Screening point defects in crystals that contain phosphorus by maximum gap near the Fermi level

The question: which of 10 point defects in crystals that contain phosphorus has a maximum gap near the Fermi level of 0.63 eV, within 0.05 eV? The maximum gap near the Fermi level is calculated with r2SCAN in VASP, one candidate at a time.

Earlier calculations give the distance to the site's neighbours of each candidate. The table lists these values.

\begin{tabular}{lrrr}
\hline
candidate & crystal structure & defect & mean distance to neighbours (Å) \\
\hline
Ga2AsP & P-4m2 & 25\% Hg & 2.5886 \\
LiPF6 & R-3 & As-doped, cell of 32 atoms & 1.7395 \\
In3AgP2Te2 & P-4m2 & Ge-doped, cell of 32 atoms & 2.5956 \\
Al2Ga2AsP3 & Amm2 & 25\% Cd & 2.5027 \\
Al3GaP4 & Cc & 12.5\% C & 2.0169 \\
Al2Ga3InP6 & Pmm2 & Cd-doped, cell of 24 atoms & 2.5303 \\
CdGeP2 & I-42d & Pb-doped, cell of 32 atoms & 2.5795 \\
In5As4P & Cm & 20\% Zn & 2.4404 \\
P & – & Si-doped, sheet, cell of 32 atoms & 2.2461 \\
AlP & zinc blende & 12.5\% Br & 2.9759 \\
\hline
\end{tabular}

Among point defects in crystals that contain phosphorus, a larger distance to the site's neighbours mostly goes with a smaller maximum gap near the Fermi level. Earlier results show this. It guides which candidate to try next.

The first candidate is Ga2AsP with 25% Hg. Its maximum gap near the Fermi level comes out as 0.44 eV. Below the target, so we move to a smaller distance to the site's neighbours. Cd-doped Al2Ga3InP6 (2.5303 Å) yields 1.51 eV. Above the target, so we move to a larger distance to the site's neighbours. Pb-doped CdGeP2 (2.5795 Å) yields 0.99 eV. The search ends here without a match. From the results so far and the rule that guided the search, the wanted crystal should have a distance to the site's neighbours between 2.5795 Å and 2.5886 Å. None of the untried candidates has a distance to the site's neighbours in that range. The closest result was that of Ga2AsP with 25% Hg, at 0.44 eV.